The goal is a volume per atom of 25.39 Å³ for InP (zinc blende), give or take 0.07 Å³. The question is what biaxial strain in the (001) plane gets there. We use PBE+D3(BJ) calculations in CP2K 2026.2 to find out. Runs were possible at a fixed set of settings only. These were -3, -1.5, 0, +1.5 and +3 %.

At -3 %, the calculation gives 25.02 Å³.

It is known that stretching a crystal usually gives it more volume. With the value too low, the search turns to -1.5 %. The result there is 25.39 Å³.

That is within the tolerance, and the search ends.